Goal: find the biaxial strain in the (0001) plane at which the volume per atom of AlN (wurtzite) reaches 10.53 Å³, within 0.02 Å³. We run MEAM calculations in LAMMPS. The only settings we can calculate are -2, -1, 0, +1 and +2 %.

We begin with 0 %, which yields 10.44 Å³.

So far the value is too low, and stretching a crystal usually gives it more volume. This points to +1 % as the next setting. It gives 10.54 Å³.

The result falls within the tolerance, and the search ends.